**Finding a target Young's modulus within crystals that contain gallium**

Here 11 crystals that contain gallium are searched for a Young's modulus of 187.85 GPa, within 10.00 GPa. r2SCAN runs in the unnamed code take them one after another.

Earlier calculations give the formation energy of each candidate:

| candidate | formation energy (eV/atom) |
|---|---|
| AlGaIn2As2P2 (Fmm2) | −0.461 |
| ZnGaAu (half-Heusler) | −0.212 |
| AlGaInAs3 (P6_3mc) | −0.454 |
| Al4GaCo5 (P4/mmm) | −0.472 |
| LiGa2Rh (Heusler) | −0.579 |
| Ti2GaNi2P (R3m) | −0.791 |
| Y2Sc5GaN8 (P4/mmm) | −1.791 |
| GaAg2BSe4 (I-4) | −0.335 |
| AlGaBi2 (P3m1) | 0.002 |
| TaGaO4 (I4_1/amd) | −2.574 |
| Al2GaAsP2 (Imm2) | −0.638 |

In earlier results on crystals that contain gallium, formation energies and Young's moduli mostly move in opposite directions: a higher formation energy, a lower Young's modulus. That guides the choice.

A first run on Y2Sc5GaN8 returns a Young's modulus of 339.36 GPa.

The last result is above the target, so the search moves to a higher formation energy. AlGaInAs3, with −0.454 eV/atom, gives 95.65 GPa.

Linear estimate from the last two results: a formation energy near −0.960 eV/atom. Of the remaining candidates, Ti2GaNi2P, at −0.791 eV/atom, comes nearest. Result: 226.64 GPa.

A straight line through the last two results puts the target at a formation energy of about −0.691 eV/atom. Closest among those left is Al2GaAsP2 (−0.638 eV/atom), which gives 126.81 GPa.

In total, four runs were made. Following the rule that guided the search, the results point to a formation energy between −0.791 eV/atom and −0.638 eV/atom. No untried candidate has a formation energy there. The closest one was Ti2GaNi2P, at 226.64 GPa. This ends the search without a match.